# Transverse speed of sound across crystals that contain niobium: progress toward a match

Using PET-OMat-S in UPET 0.3.1, we searched among 14 crystals that contain niobium for one whose transverse speed of sound is 3.27 km/s, allowing a deviation of 0.08 km/s, and calculated the candidates one by one. Earlier calculations have already given the mean nearest-neighbour distance for every candidate, and these values are collected in the following table.

| candidate | mean nearest-neighbour distance (Å) |
|---|---|
| Ta2NbMo3 (P4/mmm) | 2.7982 |
| Nb2MnCo3 (P6_3/mmc) | 2.5086 |
| Ti5Nb2NiSi8 (Pm) | 2.4669 |
| Zr2HfNbW4Si8 (Pm) | 2.5515 |
| Ti4Nb4Si5Ge3 (Pm) | 2.6084 |
| TaNb4Ru5 (P2/m) | 2.6652 |
| LuNbC2 (R-3m) | 2.3017 |
| NbWSi2Ge2 (Amm2) | 2.6974 |
| TaNbO5 (Cm) | 1.8969 |
| Ta2NbC3 (C2/c) | 2.2286 |
| HfTi3Nb2N6 (P4/mmm) | 2.1360 |
| TaNb3C4 (R-3m) | 2.2406 |
| TiNbC2 (P4/mmm) | 2.2103 |
| Nb3IrSi4 (Pm) | 2.5285 |

The selection was guided by the trend seen earlier for crystals that contain niobium, in which a larger mean nearest-neighbour distance mostly comes with a lower transverse speed of sound.

A first calculation, for TaNb4Ru5, yielded a transverse speed of sound of 2.70 km/s. As that fell short of the target, Nb2MnCo3 followed, a crystal with a smaller mean nearest-neighbour distance (2.5086 Å), and it gave 3.33 km/s. With this result the sought crystal had been found, and no further candidates were examined.